Which of 10 crystals that contain arsenic reaches an effective electron mass of 0.184 mₑ, within 0.020 mₑ? To answer this, the effective electron mass is computed with PBE+D3(BJ) in GPAW 26.7.0 for one candidate at a time. These calculations start from structures relaxed in a preceding step with PBEsol. Each candidate's minimum direct gap has been calculated before, and the table below summarizes these results.

\begin{tabular}{lrr}
\hline
candidate & structure & minimum direct gap (eV) \\
\hline
Al3As2P & P3m1 & 2.18 \\
KNa2AsO4 & I-42m & 4.00 \\
KLi2AsO4 & I-42m & 4.60 \\
SrGa2As2 & P2\_1/c & 1.35 \\
Al6SbAs2P3 & C2 & 1.15 \\
In3AsP2 & Imm2 & 0.30 \\
Al4Sb3As & I-42m & 1.08 \\
Ga4In2AsP5 & Cm & 0.61 \\
AlGa2As2P & P3m1 & 1.15 \\
Zn3As2S2Cl8 & C2/m & 2.40 \\
\hline
\end{tabular}

In earlier results for crystals that contain arsenic, crystals whose minimum direct gap is larger mostly have an effective electron mass that is larger, which serves as a guide for the selection.

The first calculation, for Ga4In2AsP5, yields 0.107 mₑ.

With the last result too low, Al4Sb3As is chosen next for its larger minimum direct gap of 1.08 eV. Its calculation gives 0.179 mₑ.

With this value the crystal meets the requirement, and no further candidates need to be calculated.